The question here is at which pressure the mean nearest-neighbour distance of SrCu2O3 (Cmmm) reaches 2.0022 Å, within 0.0007 Å. We answer it with calculations using PBEsol in Quantum ESPRESSO. Results can be looked up for the settings 0, 1.5, 3 and 4.5 GPa, but not for any intermediate setting.

The search begins with a run at 0 GPa. The result is 2.0071 Å. The value so far is too high. Since pressure usually brings the atoms closer together, the next run moves to 1.5 GPa, which gives 2.0023 Å. Since this is within the tolerance, the search is complete.